The aim here is to find the biaxial strain in the (0001) plane at which ZnTe (wurtzite) attains a band gap of 1.107 eV, to within 0.030 eV. The answer comes from calculations with PBEsol, run in VASP 6.6.1. Within this study, a crystal can be computed at -1.5, 0, +1.5 and +3 % only.

A first calculation at 0 % yields 1.266 eV. Because the value is above the target and its trend is not yet known, the next run is placed at +3 %. It gives 1.025 eV.

Drawing a straight line through the last two points places the target near +2.0 %. The run is made at +1.5 %, the nearest possible setting, and returns 1.196 eV. The target of 1.107 eV lies between the results for +1.5 % and +3 %, two settings that sit next to each other, and both fall outside the tolerance. The better of them is +3 %, with 1.025 eV. Were a setting between them available, linear interpolation indicates it would lie near +2.3 %.